The question here is which of 11 crystals that contain indium has an effective hole mass of 1.6 mₑ, within 0.1 mₑ. The effective hole mass is calculated for one candidate at a time with PBEsol in CP2K.

As a starting point, the workflow draws on earlier calculations of the band gap, listed here for every candidate.

| candidate | structure | band gap (eV) |
|---|---|---|
| Sc2AlInO6 | R3 | 3.592 |
| YSc3Al3In2N9 | P31m | 1.524 |
| Sc4GaInN6 | Cm | 1.123 |
| AlIn4P5 | Imm2 | 0.860 |
| Y2Sc3Al3InN9 | P31m | 0.943 |
| LuIn3C3 | P6_3/mmc | 0.336 |
| Al4GaIn2BN8 | Cm | 1.953 |
| Al4InSb5 | R3m | 0.682 |
| ScAl2InSe6 | R3 | 1.171 |
| AlGaInP3 | P3m1 | 0.975 |
| Al4InP5 | R3m | 1.058 |

In earlier results for crystals that contain indium, crystals whose band gap is larger mostly have an effective hole mass that is larger, which serves as a guide for the selection. Starting the search, Sc4GaInN6 is calculated first and gives 0.4 mₑ. This is too low, so the next candidate should have a larger band gap. The choice is Sc2AlInO6, whose band gap is 3.592 eV, and it gives 1.6 mₑ. Since the result lies within the tolerance around the target of 1.6 mₑ, this crystal is the one sought, and the search is complete.